Exercise: at which biaxial strain in the (10-10) plane does the volume per atom of MoSiC2 (P3m1) reach 11.79 Å³, within 0.03 Å³? We answer this with PET-MAD-S 1.6 calculations in UPET 0.3.1. Consider only 0, +1, +2 and +3 %, since runs at any other setting are not possible here.

The first run, at 0 %, gives 11.59 Å³. The value so far is too low. Since stretching a crystal usually gives it more volume, the next setting is +1 %. It gives 11.73 Å³. The value moved toward the target but did not reach it, so we continue to +3 %. The result is 12.04 Å³. The results at +1 % and +3 % bracket the target. A run at +2 % follows and gives 11.88 Å³. No available setting meets the tolerance. The target 11.79 Å³ falls between the results for +1 % and +2 %, which are adjacent settings. The closest result is 11.73 Å³, at +1 %. A straight line between the two results gives about +1.4 % for the target.